## Finding a target ionisation energy among films with (10-10) faces that contain selenium

The question is which of 12 films with (10-10) faces that contain selenium has an ionisation energy of 5.72 eV, within 0.03 eV. We calculate the ionisation energy one candidate at a time with PBE in GPAW 26.7.0. The band gap for each candidate is already known from earlier calculations:

```
candidate        crystal structure                     film  band gap (eV)
Ge2TeSe(10-10)                   –   7 Å, Se at the surface          0.160
Zn3Te2Se(10-10)                  –  11 Å, Se at the surface          1.406
Hg2SeS(10-10)               P6_3mc                   11.3 Å          0.289
MgZnSe2(10-10)              P6_3mc                    3.6 Å          2.451
Zn3Se2O(10-10)                   –   10 Å, O at the surface          0.916
ZnSe(10-10)               wurtzite                   10.5 Å          1.650
Cd6Te5Se(10-10)               P31m                   20.8 Å          0.971
MgCd2Se3(10-10)             P6_3mc                    3.8 Å          2.017
Zn3TeSe2(10-10)                  –  10 Å, Te at the surface          1.095
HgSe(10-10)                 P3_221                    8.7 Å          1.104
ZnHgSe2(10-10)              P6_3mc                   11.0 Å          0.567
Cd2TeSe(10-10)                   –   8 Å, Te at the surface          0.991
```

Within films with (10-10) faces that contain selenium, the ionisation energy is mostly higher when the band gap is larger, based on earlier results. We lean on that here.

Starting with Cd2TeSe(10-10), we get an ionisation energy of 5.10 eV.

Too low. Next is MgZnSe2(10-10), whose band gap is larger at 2.451 eV, and it gives 5.96 eV.

The straight line through the two most recent results hits the target at about 2.044 eV in band gap. Nearest remaining is MgCd2Se3(10-10), at 2.017 eV, giving 5.73 eV.

So this is the one, and the search ends here.